## Density of Zn2TeSe (P-4m2) as a function of biaxial strain in the (001) plane

At which biaxial strain in the (001) plane does the density of Zn2TeSe (P-4m2) come to 5.459 g/cm³, within a tolerance of 0.008 g/cm³? This is established through calculations with Stillinger-Weber using LAMMPS. Calculations can be performed only at the following settings: -3.6, -2.4, -1.2 and 0 %.

The starting point is -2.4 %, which gives 5.574 g/cm³. The result so far is too high. The relation that stretching a crystal usually lowers its density determines the side on which the search continues, and the calculation at 0 % yields 5.461 g/cm³. This agrees with the target within the tolerance, so no further calculation is required.